Among 14 crystals of space group Immm, the search is for a crystal with a formation energy of -1.7754 eV/atom, allowing 0.1000 eV/atom. Each candidate's formation energy is computed in turn with PBEsol in VASP. Each candidate's mean nearest-neighbour distance is known from earlier work of this kind and is shown in the following table.

<table>
<tr><th>candidate</th><th>mean nearest-neighbour distance (Å)</th></tr>
<tr><td>NaLiCu2O2</td><td>1.92</td></tr>
<tr><td>KAg2Cl3</td><td>2.70</td></tr>
<tr><td>NiRu3</td><td>2.44</td></tr>
<tr><td>Al6GaIn</td><td>2.90</td></tr>
<tr><td>Zr4NbN5</td><td>2.25</td></tr>
<tr><td>Ca3Al2Si2</td><td>2.76</td></tr>
<tr><td>Hf2Nb3CN4</td><td>2.20</td></tr>
<tr><td>Cu2Ag</td><td>2.56</td></tr>
<tr><td>WSi3O8</td><td>1.80</td></tr>
<tr><td>TiTaSi2</td><td>2.56</td></tr>
<tr><td>Zr2SN2</td><td>2.24</td></tr>
<tr><td>K2SnO2</td><td>2.42</td></tr>
<tr><td>K2PtS2</td><td>2.71</td></tr>
<tr><td>Sr3Mn2O5</td><td>2.11</td></tr>
</table>

Among crystals of space group Immm, previous calculations indicate that a larger mean nearest-neighbour distance usually goes with a higher formation energy. This trend informs which candidate to examine next. For Al6GaIn, the first crystal examined, the result is 0.0764 eV/atom. With the value above the target, Zr2SN2 is chosen for its smaller mean nearest-neighbour distance of 2.24 Å. Its result is -1.7776 eV/atom. This is the crystal the search was meant to find, and it took two runs to reach it.